We want to find the share of Ge replaced by Si at which Ba2MgInGe2 (Pmm2) attains a lattice parameter a of 4.614 Å, to within 0.002 Å. This is done with a series of calculations using r2SCAN in the unnamed plane-wave code. The calculations, however, can only be carried out at 0, 25, 50, 75 and 100 %, and at no other settings.

At 25 %, the initial run gives a value of 4.630 Å.

This is too high, and a single run does not tell us which way to move, so a second run is made at 75 %. It gives 4.606 Å.

From the last two points, a straight line hits the target at about 58 %. Running at 50 %, as close as the settings allow, yields 4.613 Å.

Since this is within the tolerance, no further runs are needed, and the search ends after three runs.

To close this part, the table below summarizes every run in the sequence in which it was carried out.

| share replaced (%) | a (Å) |
|---|---|
| 25 | 4.630 |
| 75 | 4.606 |
| 50 | 4.613 |